# Finding the pressure that gives TaMoC2 (R-3m) a wanted Fermi velocity

Question: what pressure gives TaMoC2 (R-3m) a Fermi velocity of 5.63 ×10⁵ m/s, within 0.01 ×10⁵ m/s? Runs at several settings with PBE in Quantum ESPRESSO answer it. Possible runs are restricted to the settings 0, 3, 6 and 9 GPa.

We start at 6 GPa and obtain 5.76 ×10⁵ m/s. Too high. One run alone does not tell which way to move, so a second run follows at 9 GPa, giving 5.82 ×10⁵ m/s. A linear estimate through the two latest runs points to about −0.5 GPa. Taking the nearest setting, 0 GPa, we obtain 5.63 ×10⁵ m/s. The result falls within the tolerance. No further runs are needed.